Finding the biaxial strain in the (0001) plane that gives LiNbO3 (R-3c) a target in-plane stress

The target is an in-plane stress of 7.1 GPa for LiNbO3 (R-3c), within 0.8 GPa. We calculate with WC in SIESTA to locate the biaxial strain in the (0001) plane that gives it. Runs are available at -3, -1.5, +1.5 and +3 % and at no other setting.

At -3 %, the first calculation yields -9.3 GPa. The value so far is too low. Since more stretching needs more tensile stress, the search moves to +1.5 %, which gives 3.8 GPa. A straight line through the two latest points meets the target near +2.6 %. At +3 %, the closest available setting, we obtain 7.0 GPa. The value is close enough to the target, so the search concludes after three runs.